Our aim is to tune the thickness of a film with (100) faces until the electron affinity of GeO2 (rutile) equals 6.74 eV within 0.02 eV, with every step computed using LDA in VASP. Before these calculations, the crystal structures had been relaxed with a different method, namely PBEsol. The settings available for the runs are limited to 4.4, 6.6, 8.9 and 11.1 Å.

A first calculation at 6.6 Å returns 6.55 eV.

The value so far lies below the target. Since one run cannot show the direction to go, we try 8.9 Å next and obtain 6.65 eV.

The previous step moved toward the target without reaching it. We therefore continue to 11.1 Å, where the result is 6.73 eV.

Since this is within the tolerance, no further runs are needed, and the search ends after three runs.